### A hunt through crystals of the NiAs type for a given elastic constant C11

There are 11 crystals of the NiAs type to choose from. We want one with an elastic constant C11 of 240.89 GPa, give or take 6.00 GPa. Each candidate is calculated in turn with PET-OMAD-S in UPET 0.3.1.

Past calculations have worked out the formation energy for each of these crystals. The table below collects them.

| candidate | formation energy (eV/atom) |
|---|---|
| PtSn | -0.5928 |
| AlSb | 0.0175 |
| AlAs | -0.2616 |
| InAu | -0.2194 |
| AlRu | -0.3599 |
| VP | -0.9170 |
| NbP | -1.0379 |
| TiS | -1.6044 |
| AlRh | -0.7629 |
| AlAg | -0.0925 |
| PdTe | -0.3529 |

Among crystals of the NiAs type, a higher formation energy mostly goes with a lower elastic constant C11, according to earlier results. The search uses this to pick the next candidate. For InAu, the first candidate, the elastic constant C11 is 88.48 GPa. To bring the value up, we need a lower formation energy. NbP has -1.0379 eV/atom and gives 237.62 GPa. This is the crystal the search was looking for.